### Finding a target product of resistivity and mean free path among crystals with the fluorite structure

Which of 14 crystals with the fluorite structure has a product of resistivity and mean free path of 14.24 ×10⁻¹⁶ Ω m², within 0.40 ×10⁻¹⁶ Ω m²? The product of resistivity and mean free path is calculated with PBEsol in VASP, one candidate at a time. Earlier calculations provide the volume per atom for each candidate, as listed in the table.

\begin{tabular}{lr}
\hline
candidate & volume per atom (Å³) \\
\hline
TiH2 & 6.98 \\
ScBr2 & 24.73 \\
NiSi2 & 13.05 \\
PtSn2 & 22.44 \\
LuBr2 & 26.03 \\
HfCl2 & 19.15 \\
AgSn2 & 24.81 \\
ScI2 & 31.45 \\
NiRu2 & 14.08 \\
CaSi2 & 22.98 \\
CoSi2 & 12.50 \\
ScCl2 & 20.50 \\
LuN2 & 12.43 \\
CrH2 & 5.51 \\
\hline
\end{tabular}

The choice follows a trend seen in earlier results for crystals with the fluorite structure. Those with a larger volume per atom mostly have a larger product of resistivity and mean free path. The first candidate is NiRu2. Its product of resistivity and mean free path comes out at 4.33 ×10⁻¹⁶ Ω m². Too low. The next candidate should have a larger volume per atom. ScI2, at 31.45 Å³, gives 16.07 ×10⁻¹⁶ Ω m². From the last two results, a linear estimate gives a volume per atom of about 28.74 Å³. Among the remaining crystals, LuBr2 is nearest, at 26.03 Å³. The calculation gives 14.47 ×10⁻¹⁶ Ω m². This meets the target of 14.24 ×10⁻¹⁶ Ω m², so the search ends here.